### Screening films that contain silicon for a prescribed minimum direct gap

We search 16 films that contain silicon for a minimum direct gap of 0.93 eV within 0.20 eV. The minimum direct gap of each candidate is calculated separately with LDA in CP2K 2026.2.

For each candidate, the mean nearest-neighbour distance has been calculated before. These values are summarised in the table that follows.

| candidate | crystal structure | film | mean nearest-neighbour distance (Å) |
|---|---|---|---|
| SiGeO4(001) | P2_1/c | 4.7 Å | 1.6328 |
| Si5SnC6(10-10) | P31m | 14.3 Å | 1.8511 |
| Zr3Si3Se4O8(001) | – | 8 Å, Se at the surface | 1.8648 |
| SiGePbC(11-20) | P3m1 | 3.8 Å | 1.9830 |
| Si3S2O4(100) | – | 8 Å, S at the surface | 1.7151 |
| Si3Se2O4(100) | – | 8 Å, Se at the surface | 1.7429 |
| Si3N4(0001) | P6_3/m | 5.8 Å | 1.6483 |
| Zr3Si3S4O8(001) | – | 8 Å, S at the surface | 1.8315 |
| CdSiN2(010) | Pna2_1 | 6.7 Å | 1.8037 |
| Si15P2N18(0001) | – | 7 Å, P at the surface | 1.7010 |
| ZrSiO4(001) | – | 8 Å, O at the surface | 1.7272 |
| SiGe2Pb(11-20) | P3m1 | 4.2 Å | 2.3998 |
| Si15Sb2N18(0001) | – | 7 Å, Sb at the surface | 1.7891 |
| TiSiO4(100) | Cmmm | 15.7 Å | 1.7792 |
| SiO2(100) | – | 8 Å, O at the surface | 1.6115 |
| Si2Ge2SnC(100) | Imm2 | 3.8 Å | 2.0126 |

The choice of candidates is guided by earlier results for films that contain silicon. In these, the minimum direct gap is mostly smaller when the mean nearest-neighbour distance is larger.

Candidate 1 is Si5SnC6(10-10). Its minimum direct gap is 2.12 eV.

This result is too high, so the next candidate should have a larger mean nearest-neighbour distance. It is SiGePbC(11-20), with a mean nearest-neighbour distance of 1.9830 Å, and gives 0.79 eV.

This crystal is the one that was sought. Its value matches the target of 0.93 eV within the tolerance.